Searching among sheets that contain molybdenum for a prescribed minimum direct gap

We seek, among 12 sheets that contain molybdenum, a crystal with a minimum direct gap of 0.98 eV to within 0.03 eV. Each candidate is calculated in turn with rev-vdW-DF2, using CP2K.

For each of the candidates, the mean nearest-neighbour distance has been determined in previous calculations. The values are as follows.

```
candidate          form  mean nearest-neighbour distance (Å)
MoS2           4 layers                               2.4133
WMoTe3S        2 layers                               2.5939
W2MoSe2S4      2 layers                               2.4411
MoSe2          2 layers                               2.5487
WMoSe2S2       2 layers                               2.4596
WMoSeS3    single layer                               2.4327
WMoS4          2 layers                               2.4103
WMoO6          2 layers                               1.7841
MoTe2          2 layers                               2.7540
MoTeSe     single layer                               2.6142
W2MoSe3S3      2 layers                               2.4560
MoSeS          2 layers                               2.4616
```

Earlier results for sheets that contain molybdenum show that those with a larger mean nearest-neighbour distance mostly have a smaller minimum direct gap. This guides the choice among the candidates.

The first candidate is WMoSe2S2, whose minimum direct gap comes out as 1.19 eV. The value is above the target, and the next candidate is therefore MoTeSe, whose mean nearest-neighbour distance of 2.6142 Å is larger. Its result is 1.25 eV. The result for MoTeSe has moved away from the target, against the rule of thumb, so the mean nearest-neighbour distance cannot be all that counts. The search nevertheless goes on. Being too high, this points towards a larger mean nearest-neighbour distance. The candidate MoTe2, with a mean nearest-neighbour distance of 2.7540 Å, gives 1.00 eV. That agrees with 0.98 eV within the tolerance, so this crystal is the one we were looking for.